Which biaxial strain in the (111) plane gives LiZnP (half-Heusler) a band gap of 1.020 eV? A deviation of up to 0.010 eV is accepted. The band gap is calculated with PBEsol in VASP. Runs are possible only at -3, -2, -1 and 0 %.

Start at 0 %. This gives 1.146 eV.

The result is too high, and the first run sat at the edge of the range. So only one direction is left. Running -1 % gives 1.090 eV.

A straight line through the last two results points to -2.3 %. The nearest setting we can use is -2 %. It gives 1.023 eV.

This is within the tolerance. The search ends.